The task is to determine the pressure that brings the mean nearest-neighbour distance of Li2NbBiSe6 (R-3) to 2.5603 Å, allowing a deviation of 0.0020 Å. Each run is a PBEsol calculation in GPAW. Consider only 0, 1.5, 3 and 6 GPa, since runs at any other setting are not possible here.

Start with 0 GPa. The result is 2.5972 Å. With the value too high, the next setting is chosen on the side indicated by the fact that pressure usually brings the atoms closer together. This is 1.5 GPa, and the result is 2.5891 Å. Drawing a straight line through the last two results puts the target near 6.8 GPa. The closest setting available is 6 GPa. It gives 2.5607 Å. This lies within the tolerance, and the search ends.